Setting the biaxial strain in the (001) plane so that PbZrO3 (Amm2) has the required density

Find the biaxial strain in the (001) plane that brings the density of PbZrO3 (Amm2) to 7.669 g/cm³ within 0.010 g/cm³. Calculations use LAK in VASP 6.6.1. Only -1.6, -0.8, 0, +0.8 and +1.6 % may be used as settings for the runs.

The first run, at -1.6 %, gives 7.735 g/cm³. At present the value is too high. It is known that stretching a crystal usually lowers its density, so the search moves to 0 %. This gives 7.604 g/cm³. A straight line through the two latest results meets the target near -0.79 %, so the next run is at -0.8 %: 7.670 g/cm³. This falls within the tolerance, which ends the search.